The question here is at which biaxial strain in the (001) plane the mean nearest-neighbour distance of Si4GeC3 (P-43m) reaches 2.022 Å, within 0.001 Å. We answer it with optB88-vdW calculations in CP2K. The available settings are limited to -1.6, -0.8, 0, +0.8 and +1.6 %.

The first calculation is done at 0 %. It comes out at 2.009 Å. Our current value is too low, and stretching a crystal usually moves its atoms apart. The search therefore moves to +0.8 %, which gives 2.016 Å.

A linear estimate from the last two runs points to about +1.49 %. The nearest setting we can use is +1.6 %, and it gives 2.022 Å. The result is close enough to the target, so we are done after three runs.